At what biaxial strain in the (001) plane does the volume per atom of Hf2TaNbGe4 (Pmmm) reach 17.49 Å³, within 0.03 Å³? Calculations with PBEsol in GPAW 26.7.0 answer this question. The settings open to calculation are -1.2, 0, +1.2 and +2.4 %.

At +2.4 %, the calculation yields 17.73 Å³. The value so far is too high. It is known that stretching a crystal usually gives it more volume. The next setting is therefore 0 %, on the side this points to. It gives 17.30 Å³. A straight line through the last two runs reaches the target at about +1.1 %. The nearest available setting is +1.2 %, and it gives 17.51 Å³. With this result the target is met within the tolerance. In total the search took three runs.